The aim is to identify, among 8 films with (100) faces, one with an electron affinity of 3.5 eV within 0.1 eV, and to this end the candidates are calculated one at a time with optB88-vdW in CP2K 2026.2. Structural relaxation had been performed earlier with r2SCAN, and the resulting crystal structures were used as they were.

As a starting point, the table below collects the band gap of each candidate, as obtained in earlier calculations.

\begin{tabular}{lrrr}
\hline
candidate & crystal structure & film & band gap (eV) \\
\hline
HfTiO4(100) & I-4m2 & 5.8 Å & 2.5 \\
Sc5InN6(100) & C2/m & 14.3 Å & 0.3 \\
RhP2(100) & P2\_1/c & 15.8 Å & 0.1 \\
GaIn4Sb5(100) & I-4m2 & 7.0 Å & 0.2 \\
AlGa2SbAs2(100) & I-4m2 & 8.2 Å & 0.8 \\
ZrS2(100) & Pca2\_1 & 6.4 Å & 1.2 \\
HfO2(100) & P4\_2/nmc & 7.1 Å & 3.9 \\
Ga5AsP3N(100) & Imm2 & 3.8 Å & 0.6 \\
\hline
\end{tabular}

For films with (100) faces, earlier results indicate that a larger band gap mostly comes with a smaller electron affinity. This relation is used to direct the search.

For the first candidate, AlGa2SbAs2(100), the result is 4.1 eV. The result is too high, so a candidate with a larger band gap is needed, and ZrS2(100), at 1.2 eV, gives 3.5 eV. It follows that this is the crystal being looked for, found after two runs.